We ask at which pressure the mean nearest-neighbour distance of HfMoO5 (Pmn2_1) reaches 1.869 Å, within 0.001 Å. PET-OMAD-S calculations in UPET 0.3.1 answer this. Calculations are available only at 0, 2, 4 and 6 GPa.

The first run, at 0 GPa, gives 1.880 Å. The current result is too high. It is known that pressure usually brings the atoms closer together. The search therefore moves to 4 GPa, which gives 1.873 Å.

A straight line through the last two points meets the target near 6.3 GPa. We take 6 GPa, the nearest setting, which gives 1.869 Å. This is within the tolerance of the target, so the search stops.